## Selecting from crystals that contain oxygen by density

Which of 14 crystals that contain oxygen has a density of 7.326 g/cm³, to within 0.100 g/cm³? We calculate the density with HSE06 in the unnamed code, one candidate at a time. Each candidate's mean atomic mass is already available. The table below collects these values.

```json
[
  {"candidate": "Ca2Cr2O5", "structure": "P4/mmm", "mean atomic mass (u)": 29.3},
  {"candidate": "HfZn2SiO6", "structure": "R3", "mean atomic mass (u)": 43.3},
  {"candidate": "ZnSnO3", "structure": "R-3", "mean atomic mass (u)": 46.4},
  {"candidate": "La3GaO", "structure": "Pm-3m", "mean atomic mass (u)": 100.5},
  {"candidate": "Sc2Ge2O7", "structure": "C2/m", "mean atomic mass (u)": 31.6},
  {"candidate": "Rb2KTa3O9", "structure": "P3m1", "mean atomic mass (u)": 59.8},
  {"candidate": "NiWO4", "structure": "P2/c", "mean atomic mass (u)": 51.1},
  {"candidate": "GdScO3", "structure": "Pnma", "mean atomic mass (u)": 50.0},
  {"candidate": "Ca3Nb2O8", "structure": "C2/m", "mean atomic mass (u)": 33.4},
  {"candidate": "NiPbO2", "structure": "Cmcm", "mean atomic mass (u)": 74.5},
  {"candidate": "Y3InO6", "structure": "R3", "mean atomic mass (u)": 47.8},
  {"candidate": "La2YO2", "structure": "I4/mmm", "mean atomic mass (u)": 79.7},
  {"candidate": "Y2CdSiO6", "structure": "R-3", "mean atomic mass (u)": 41.4},
  {"candidate": "Sr2SiO4", "structure": "I4/mmm", "mean atomic mass (u)": 38.2}
]
```

Earlier results for crystals that contain oxygen show that those with a higher mean atomic mass mostly have a higher density. We use this to guide the choice.

Our first candidate, Y3InO6, has a density of 5.653 g/cm³.

We fall short of the target, so the next candidate is NiPbO2, with a higher mean atomic mass of 74.5 u. Its result is 7.350 g/cm³.

The search is finished, since this crystal comes close enough to 7.326 g/cm³. It took two runs.